Search for the biaxial strain in the (0001) plane that gives LaPd5 (P6/mmm) a target in-plane stress

For LaPd5 (P6/mmm), the biaxial strain in the (0001) plane is varied until the in-plane stress equals -8.630 GPa within 0.700 GPa. All runs use PBE in VASP 6.6.1. The available settings are limited to -3, -1.5, +1.5 and +3 %.

The search begins at +3 %, which gives 5.113 GPa. So far the result is too high. It is known that more stretching needs more tensile stress. The next setting was therefore -1.5 %, which gave -3.641 GPa.

A straight line through the two latest results meets the target at about -4.1 %. The setting -3 % is taken as nearest and gives -8.210 GPa. The target is reached within the tolerance, and the search is stopped.